The task is to find a crystal with a band gap of 0.926 eV, within 0.100 eV, among 11 crystals that contain titanium. Each candidate is calculated separately with rSCAN in VASP.

The table below lists the mean nearest-neighbour distance of each candidate, as known from earlier calculations.

```
candidate,structure,mean nearest-neighbour distance (Å)
HfTiPb2O6,P4mm,2.04
Zr2TiO6,P-3m1,2.11
Ti4PdPt3Si4,P-43m,2.53
TiTa,P-3m1,2.87
ZrTiSn2O6,P4mm,1.99
Ti3InC,Pm-3m,2.29
TiSO5,Pnma,1.55
Ti4PdPt3Si3Sn,R3m,2.54
ZrTiO4,R-3m,2.08
HfTiC2,R-3m,2.23
TiSnO4,Pnc2,1.92
```

Among crystals that contain titanium, a larger mean nearest-neighbour distance has in earlier results mostly gone together with a smaller band gap. The search draws on this tendency.

The search starts with Zr2TiO6. The result is 2.334 eV. The result exceeds the target. We therefore turn to Ti4PdPt3Si4, whose mean nearest-neighbour distance of 2.53 Å is larger. Its value is 1.024 eV. The tolerance is satisfied. The search ends with this crystal.